### Determination of the strain along [001] under uniaxial stress that sets the uniaxial stress of FeNi (P4/mmm)

To find the strain along [001] under uniaxial stress giving FeNi (P4/mmm) a uniaxial stress of 0.7 GPa (tolerance 0.1 GPa), a series of CHGNet 0.3.0 calculations was run in the chgnet package. Permitted settings for the runs: -1.5, -0.75, +0.75 and +1.5 %.

The first run, at +0.75 %, gives 0.4 GPa. The last value is too low. Because more stretching needs more tensile stress, the search moves to +1.5 %. The result there is 0.8 GPa. The deviation from the target is within the tolerance, which ends the search. Interpolated between the calculated settings, the point at which the value equals 0.7 GPa lies at about +1.312 %.